### Candidates for a target transverse speed of sound among crystals that contain nitrogen

Candidates: 11 crystals that contain nitrogen. The transverse speed of sound of each is calculated in turn with r2SCAN in the unnamed code until one reaches 3.866 km/s within 0.060 km/s. For each candidate, volume per atom is already available from earlier calculations:

```json
[
  {"candidate": "Hf2TiC2N", "structure": "P-3m1", "volume per atom (Å³)": 11.480},
  {"candidate": "Mo2AsN", "structure": "P-6m2", "volume per atom (Å³)": 12.874},
  {"candidate": "Ta2MoN3", "structure": "P-6m2", "volume per atom (Å³)": 10.563},
  {"candidate": "HfTi2N3", "structure": "I4/mmm", "volume per atom (Å³)": 10.338},
  {"candidate": "Sc3AlGaInN6", "structure": "Cm", "volume per atom (Å³)": 10.763},
  {"candidate": "Ti4CN3", "structure": "P4/mmm", "volume per atom (Å³)": 9.631},
  {"candidate": "ScGa2N3", "structure": "Imm2", "volume per atom (Å³)": 12.355},
  {"candidate": "HfNbN", "structure": "P3m1", "volume per atom (Å³)": 14.474},
  {"candidate": "Li5HfAs2N", "structure": "P4/mmm", "volume per atom (Å³)": 14.921},
  {"candidate": "Al3GaIn2N6", "structure": "P31m", "volume per atom (Å³)": 12.199},
  {"candidate": "Ta2WN3", "structure": "R32", "volume per atom (Å³)": 10.559}
]
```

Guide for crystals that contain nitrogen: a larger volume per atom mostly means a lower transverse speed of sound, according to earlier results.

1. The search starts with Ti4CN3, which gives 6.275 km/s.
2. The last value is too high. Moving to a larger volume per atom, the next candidate is Li5HfAs2N, with 14.921 Å³. It gives 3.304 km/s.
3. From a straight line through the two latest results, the target corresponds to a volume per atom of about 13.920 Å³. The next candidate is HfNbN, at 14.474 Å³, with a result of 3.348 km/s.
4. The result is below the target, so the next candidate has a smaller volume per atom: Mo2AsN, at 12.874 Å³. It gives 3.864 km/s.

This crystal meets the target of 3.866 km/s within tolerance. The search ends after four runs.